**NiRuSi2 (P4/mmm): locating a target lattice parameter c as a function of pressure**

The pressure required for the lattice parameter c of NiRuSi2 (P4/mmm) to reach 5.5221 Å, within a tolerance of 0.0020 Å, is located by a series of PET-OMat-S runs in UPET 0.3.1. The accessible settings were limited to 0, 1.5, 3 and 6 GPa, and no intermediate values were considered.

The search is started at 0 GPa, where 5.5315 Å is obtained. The current value was too high. Given that pressure usually shortens the lattice parameters, a run at 1.5 GPa was carried out, and 5.5216 Å was found. The target of 5.5221 Å is thus met within the tolerance, and no further runs were required. By interpolating between the calculated points, a value of precisely 5.5221 Å is expected near 1.42 GPa.